### Tuning the volume per atom of LiVGaS4 (Imma) by biaxial strain in the (100) plane

Using SevenNet-l3i5 in SevenNet, we looked for the biaxial strain in the (100) plane at which the volume per atom of LiVGaS4 (Imma) comes to 18.81 Å³, allowing a deviation of 0.04 Å³. The available runs are restricted to 0, +1, +2 and +3 %, and intermediate settings were not computed.

A first calculation at 0 % yields 18.73 Å³. It is known that stretching a crystal usually gives it more volume. As the value so far is too low, the search turned to +1 %, where the result was 18.94 Å³. No setting meets the tolerance. The target of 18.81 Å³ lies between the results at the neighbouring settings 0 % and +1 %, but neither is close enough. The nearest is 0 %, with 18.73 Å³, and a straight line between the two results reaches the target at about +0.4 %.